**Finding a given volume per atom within crystals that contain germanium**

This search looks for a volume per atom of 9.922 Å³, within 0.300 Å³, among 9 crystals that contain germanium, calculating one candidate at a time with PBE in Quantum ESPRESSO 7.5.

For guidance, the mean atomic mass of each candidate is given here.

```
candidate           mean atomic mass (u)
Pt2Ir2Si3Ge (Pm)                     116
Ti2Co3Si3Ge (Amm2)                    48
In2Ge2O7 (C2/m)                       44
SiGeSn2O8 (P1)                        39
MgGeN2 (R-3m)                         31
Si3Ge4Sn (Amm2)                       62
SiGe8C (Imm2)                         62
GeO2 (P3_121)                         35
GeSnO3 (Amm2)                         48
```

For crystals that contain germanium, earlier results show mean atomic mass and volume per atom mostly rising together. A higher mean atomic mass therefore points to a larger volume per atom.

1. First calculated is SiGe8C: 20.880 Å³.
2. This is too high, so the next candidate has a lower mean atomic mass: MgGeN2, at 31 u. It gives 9.731 Å³.

The search ends here. This crystal meets the target of 9.922 Å³.